The target is a band gap of 6.230 eV, within 0.100 eV. The candidates are 9 crystals that contain gallium. Each is calculated in turn with mBJ in VASP. All structures had been relaxed with LDA before this step. The table below lists the known mean atomic mass of each candidate.

| candidate | structure | mean atomic mass (u) |
|---|---|---|
| Al5GaN6 | P31m | 24.06 |
| LuAl2GaO6 | R3 | 39.47 |
| InGaZnO4 | R3m | 44.85 |
| Lu2ScGaO6 | P-6m2 | 56.06 |
| LiGaO2 | P4/mmm | 27.17 |
| ScGa2InO6 | R3 | 39.52 |
| GaIn3N4 | Cm | 58.78 |
| AlGaO3 | R3c | 28.94 |
| Ba2ScGaO4F2 | I4/mmm | 49.13 |

We limit the rule to crystals that contain gallium. For these, earlier results show that a higher mean atomic mass mostly means a smaller band gap. The next candidate is chosen accordingly.

The search begins with ScGa2InO6. It gives 5.057 eV.

Too low. The next candidate needs a lower mean atomic mass. We take AlGaO3, at 28.94 u. The result is 6.178 eV.

This crystal meets the target of 6.230 eV. The search stops here.